Problem: at which pressure does the lattice parameter a of AlIn2N3 (P-3m1) reach 3.1758 Å, within 0.0020 Å? I answer this with MACE-MPA-0 calculations in MACE. Runs are only possible at 0, 2, 4 and 8 GPa.

Starting at 0 GPa, I get 3.1798 Å.

2 GPa is the next setting I try, because the value is too high and pressure usually shortens the lattice parameters. It yields 3.1691 Å.

Since 0 GPa and 2 GPa are adjacent settings whose results straddle the target of 3.1758 Å, and both fall outside the tolerance, no setting succeeds. I report 0 GPa as the closest, with 3.1798 Å, and an interpolated estimate of about 0.7 GPa.